# Search over thickness of a film with (11-20) faces for a specified electron affinity of YH2Cl (P6/mmm)

Target for this series: an electron affinity of 3.32 eV for YH2Cl (P6/mmm), within 0.02 eV, by adjusting the thickness of a film with (11-20) faces. Calculations are done with r2SCAN in GPAW 26.7.0. No settings other than 3.8, 7.6, 11.4 and 15.2 Å could be computed in this series.

The first run, at 3.8 Å, gave 3.09 eV.

Because the first run was made at the extreme setting and its result was too low, the search can proceed in one direction only. The run at 11.4 Å followed and gave 3.31 eV.

This result falls within the accepted tolerance around the target of 3.32 eV. No further setting was tested.